## Looking for the share of Sr replaced by Ba that gives SrF2 (fluorite) the wanted transverse speed of sound

At which share of Sr replaced by Ba does the transverse speed of sound of SrF2 (fluorite) come to 2.49 km/s, give or take 0.03 km/s? We answer this with PBEsol runs in VASP. The available settings are limited to 0, 25, 50, 75 and 100 %, and the answer must be sought among these.

First run at 0 %: 2.81 km/s.

Since the first run already used an extreme setting and its value was too high, the search can only move one way. 25 % is next and gives 2.64 km/s.

From a straight line through the two latest results, the target should be near 47 %. At 50 %, the closest option, the result is 2.49 km/s.

That is within the tolerance, so the search stops here after three runs.